The task is to locate the pressure at which H4C8N (P-1) reaches a change in volume per atom of -12.2 %, with a tolerance of 0.4 %. Calculations were done with PET-MAD-S 1.6+D3(BJ) in UPET 0.3.1. Runs are available only at 0.5, 1, 1.5 and 2 GPa.

Starting at 0.5 GPa yields -4.6 %. The first run used the setting at one end of the range, and its value came out too high. Only settings on one side remain, so 1.5 GPa is next. It gives -10.2 %. On a linear estimate the target lies at about 1.86 GPa. Running at the nearest available setting, 2 GPa, yields -12.2 %. The result meets the target (-12.2 %) within tolerance. Search complete.

Run log, in chronological order:

```
pressure (GPa)  change in volume (%)
0.5                             -4.6
1.5                            -10.2
2                              -12.2
```